Which biaxial strain in the (11-20) plane gives MnZnSe2 (P3m1) the required mean nearest-neighbour distance

AM05 calculations in SIESTA 5.4.2 locate the biaxial strain in the (11-20) plane that gives MnZnSe2 (P3m1) a mean nearest-neighbour distance of 2.486 Å, within 0.001 Å. The available runs cover -2.4, -1.6, -0.8 and 0 % and no settings in between.

The first run, at 0 %, gives 2.494 Å. The current result is too high, and stretching a crystal usually moves its atoms apart. The search therefore tries −0.8 % next and obtains 2.486 Å. This lies within the tolerance around the target of 2.486 Å, so the search stops after two runs.